Task for HfN (rock salt): tune the biaxial strain in the (001) plane until the density hits 13.72 g/cm³, within 0.07 g/cm³. All runs use SCAN in VASP 6.6.1. The only settings we can calculate are -3, -1.5, 0, +1.5 and +3 %.

First run at -3 %: 14.79 g/cm³. We know that stretching a crystal usually lowers its density. With the value too high, the next setting is 0 %, and it returns 14.06 g/cm³. Drawing a straight line through the last two points puts the target near +1.4 %. At +1.5 %, the nearest option, we obtain 13.75 g/cm³. This meets the target of 13.72 g/cm³, so no further runs are needed.